**Picking a crystal with a given maximum atomic spin moment from crystals that contain zinc**

The question here is which of 12 crystals that contain zinc has a maximum atomic spin moment of 3.5 μB, within 0.2 μB. We calculate the maximum atomic spin moment for one candidate at a time with PBE in VASP.

From previous calculations, we already know the mean nearest-neighbour distance of every candidate. They are listed below.

```
candidate           mean nearest-neighbour distance (Å)
Zn2GaCoN (P4/mmm)                                2.1554
MnZnO2 (C2/m)                                    2.1707
Zn3Co (P4_2/mnm)                                 2.3526
Zn2Co3Ni3C2 (R-3m)                               2.0269
MnZnNi2 (Pmmm)                                   2.5202
Na2MnZnSb2 (P-4m2)                               2.9324
TiZn2 (P6_3/mmc)                                 2.6345
MgZn8CuO10 (C222)                                1.9954
Zn5Co3Ru2 (P-6m2)                                2.5726
SmZnSi (P4/nmm)                                  2.7728
Zn2CrTe3 (Imm2)                                  2.6780
GdZnHgPt (F-43m)                                 2.9879
```

To choose among the candidates, we lean on earlier results for crystals that contain zinc. In those, a larger mean nearest-neighbour distance mostly came with a larger maximum atomic spin moment.

The first candidate, SmZnSi, gives 5.5 μB. That is too high, so we pick a crystal with a smaller mean nearest-neighbour distance next: MnZnNi2, whose mean nearest-neighbour distance is 2.5202 Å. It gives 3.4 μB. So this crystal matches within the tolerance, and the search stops here.